To find which of 9 crystals that contain nitrogen has a Young's modulus of 330 GPa within 10 GPa, candidates are calculated one at a time with PBEsol in the unnamed code.

For each candidate, the formation energy is already known from earlier calculations:

```json
[
  {"candidate": "HfTi3N4 (Pm-3m)", "formation energy (eV/atom)": -1.878},
  {"candidate": "Sc2N (I4_1/amd)", "formation energy (eV/atom)": -1.356},
  {"candidate": "Ge2SnN4 (I-42d)", "formation energy (eV/atom)": 0.018},
  {"candidate": "Zr5HfN6 (P2/m)", "formation energy (eV/atom)": -1.928},
  {"candidate": "Al3P2N (Cmc2_1)", "formation energy (eV/atom)": -0.780},
  {"candidate": "Sc5InN6 (P-3m1)", "formation energy (eV/atom)": -1.679},
  {"candidate": "ZrNb2MoN4 (P-6m2)", "formation energy (eV/atom)": -1.184},
  {"candidate": "Hf2WCN2 (P3m1)", "formation energy (eV/atom)": -0.943},
  {"candidate": "Al5InN6 (Cm)", "formation energy (eV/atom)": -1.184}
]
```

For crystals that contain nitrogen, earlier results suggest that the Young's modulus is mostly lower where the formation energy is higher. The choice of candidates follows this trend.

The calculation for Zr5HfN6, the first candidate, gives 401 GPa. Since the value is too high, the search turns to a higher formation energy, choosing Sc5InN6 (-1.679 eV/atom). It gives 350 GPa. A linear estimate places the target at a formation energy of about -1.581 eV/atom. The nearest candidate still available is Sc2N, with -1.356 eV/atom, and its result is 195 GPa. The search ended without a match. Judging by the results so far and the rule that guided the search, the wanted crystal should have a formation energy between -1.679 eV/atom and -1.356 eV/atom, but none of the untried candidates falls in that range. The closest result was that of Sc5InN6, at 350 GPa.